The surface energy of NiSi (P2_13) should reach 1.07 J/m² within 0.01 J/m². The thickness of a film with (001) faces is varied to find the point. Method: PBEsol, program: VASP. The choice is limited to 4.5, 6.7, 8.9 and 11.2 Å. Runs at other settings are not possible.

First setting 6.7 Å. The value comes out as 1.13 J/m². This is too high. One run does not show which way to go, so a second run is made at 4.5 Å. It gives 1.20 J/m².

The change was in the wrong direction. A run at 8.9 Å, on the other side, gives 1.09 J/m². The change was in the right direction. A further step to 11.2 Å gives 1.07 J/m². This is within the tolerance. The search ends here.

The runs described so far are collected in the table below, first to last.

| thickness (Å) | surface energy (J/m²) |
|---|---|
| 6.7 | 1.13 |
| 4.5 | 1.20 |
| 8.9 | 1.09 |
| 11.2 | 1.07 |